Goal: a density of 5.20 g/cm³ for GaAl3N4 (Pm-3m), within 0.01 g/cm³, by adjusting the pressure. Calculations: PET-OMat-S, UPET 0.3.1. Runs are possible at 0, 4, 8 and 16 GPa and at no other settings.

I began with 0 GPa and got 4.90 g/cm³.

The result so far is too low. Since pressure raises the density, I moved to 8 GPa, which gives 5.05 g/cm³.

Drawing a straight line through the last two results puts the target near 16.0 GPa. So next is 16 GPa, giving 5.20 g/cm³.

This meets the target of 5.20 g/cm³ within the tolerance, and I stopped after three runs.

For reference, I have collected all of these runs below in the order I ran them.

| pressure (GPa) | density (g/cm³) |
|---|---|
| 0 | 4.90 |
| 8 | 5.05 |
| 16 | 5.20 |